The question here is the biaxial strain in the (001) plane at which the mean nearest-neighbour distance of Sr2ZrHfO6 (I4/m) comes to 2.1596 Å, within 0.0008 Å. It is answered by calculations with LDA in SIESTA 5.4.2. Calculations can be done at -0.8, 0, +0.8 and +1.6 % and at no other setting.

Starting at 0 %, the result is 2.1553 Å. It is known that stretching a crystal usually moves its atoms apart. With the current value too low, the search continues at +1.6 %, which yields 2.1638 Å. A linear estimate from the last two runs puts the target at about +0.81 %. The nearest available setting, +0.8 %, gives 2.1593 Å. With this value the target of 2.1596 Å is met, and no further run is needed.